This search looks for the biaxial strain in the (001) plane that gives BaSnO3 (cubic perovskite) a mean nearest-neighbour distance of 2.2010 Å, within 0.0020 Å. All runs use WC in GPAW 26.7.0. Only a fixed set of settings is available for runs, namely -3, -2, -1 and 0 %.

We start at 0 % and get 2.2324 Å.

Given that stretching a crystal usually moves its atoms apart, and with the last value too high, the search moves on to -2 %. That run gives 2.2013 Å. This falls inside the tolerance, so the search is finished.